A search of crystals of space group P6_3/mmc for a chosen density

This entry searches 11 crystals of space group P6_3/mmc for one whose density is 10.9 g/cm³ to within 0.3 g/cm³. Candidates are calculated one after another with r2SCAN, using the unnamed plane-wave code. The mean atomic mass of every candidate is already known and is listed below.

```
candidate	mean atomic mass (u)
Hf	178.5
WTe2	146.3
WS2	82.7
Al	27.0
WSe2	113.9
SiS3	31.1
ZnO	40.7
ZnS	48.7
V2AlC	35.2
Bi	209.0
CaO	28.0
```

Earlier results for crystals of space group P6_3/mmc show that those with a higher mean atomic mass mostly have a higher density, and this guides the choice of candidates.

1. The search opens with CaO, for which the result is 2.8 g/cm³.
2. As the result is too low, the search moves to a higher mean atomic mass and takes Bi (209.0 u), which comes out at 11.1 g/cm³.

The value is close enough to the target of 10.9 g/cm³, so the search ends with this crystal.